Which of 11 crystals of four elements has a formation energy of −0.6688 eV/atom, to within 0.0800 eV/atom? To answer this, the formation energy is calculated for one candidate at a time, with PBEsol in VASP 6.6.1. The candidates, with their known mean atomic mass, are listed in the following table.

```
candidate    structure  mean atomic mass (u)
Zr3Ta2MoC6        P3m1                    67
ScZn2Te3H        P-6m2                    80
SrVInO4           I4mm                    45
AlGa5In2As8      I-4m2                    75
K2Li2I2O        I4/mmm                    52
TiTaWN3          P-62m                    76
SrMg2InSn         I4mm                    74
CdHgSeS           Ima2                   106
TaV2MoGe2         P4mm                    87
Li2NbPO6            R3                    23
SrMgTi2O6        I-42m                    30
```

Among crystals of four elements, a higher mean atomic mass has mostly gone together with a higher formation energy in earlier results, and this is used to choose among the candidates.

For the first candidate, Li2NbPO6, the formation energy comes out at −2.3820 eV/atom. As the result lies below the target, the next choice is Zr3Ta2MoC6, with a higher mean atomic mass of 67 u. It gives −0.7035 eV/atom. That matches the target, −0.6688 eV/atom, and the search ends here.